The task is to pick, from 12 crystals that contain aluminium, a crystal with a band gap of 1.405 eV within 0.090 eV. We calculate the band gap with PBEsol+D3 in GPAW, one candidate at a time. Before these calculations, all structures were relaxed with PBEsol.

We already know the mean atomic mass of every candidate, as the table below shows.

| candidate | mean atomic mass (u) |
|---|---|
| Al2GaN3 (P3m1) | 27.6 |
| AlIn3N4 (Pm-3m) | 53.4 |
| AlGaIn2S6 (R3) | 51.9 |
| Al3SbAs2 (Imm2) | 58.8 |
| AlInSbN (P3m1) | 69.4 |
| AlGa2InSbP3 (Pm) | 62.0 |
| Al3Ga2InP6 (Pm) | 43.4 |
| AlIn2Sb2N (I-4m2) | 85.7 |
| Al2Cu (P-3m1) | 39.2 |
| AlB3As4 (P-43m) | 44.9 |
| AlInO3 (P6_3/mmc) | 38.0 |
| Al3InP4 (P-4m2) | 40.0 |

The choice is guided by a trend seen in earlier results for crystals that contain aluminium: a higher mean atomic mass mostly comes with a smaller band gap.

1. The first candidate is AlGaIn2S6, and its band gap comes out as 0.963 eV.
2. Since the result is too low, we move to AlB3As4, whose mean atomic mass of 44.9 u is lower. Its result is 0.786 eV.
3. Here the rule of thumb fails: AlB3As4 lies further from the target, which shows that the mean atomic mass is not the only factor. Being below the target, this points to a lower mean atomic mass, so we try AlInO3 at 38.0 u. It yields 2.246 eV.
4. A straight line through the last two results puts the target at a mean atomic mass of about 42.0 u. Of the remaining candidates, Al3Ga2InP6 comes nearest with 43.4 u, and it gives 1.398 eV.

This crystal is the one we were looking for, found after four runs.